**Exercise: screening single layers for a chosen band gap**

Using TPSS in VASP, I calculate the band gap of 9 single layers one by one until one comes to 4.3 eV, within 0.1 eV.

Here is the mean nearest-neighbour distance of each candidate, as known from previous calculations.

| candidate | mean nearest-neighbour distance (Å) |
|---|---|
| Si | 2.2469 |
| BiSb3Te4Se2 | 2.9889 |
| AlB3N4 | 1.5010 |
| GaInSe2 | 2.5817 |
| GaInTe2 | 2.7083 |
| SnPbO2 | 2.2710 |
| Sb2S3 | 2.7207 |
| WTeSe | 2.6074 |
| GaInS2 | 2.4533 |

I choose the candidates using a trend from earlier results: among single layers, the band gap is mostly smaller where the mean nearest-neighbour distance is larger.

Starting with WTeSe, I find 1.4 eV. Too low. The next candidate should have a smaller mean nearest-neighbour distance, so I pick AlB3N4 (1.5010 Å), which gives 4.3 eV. That fits 4.3 eV within the tolerance, and the search ends after two runs.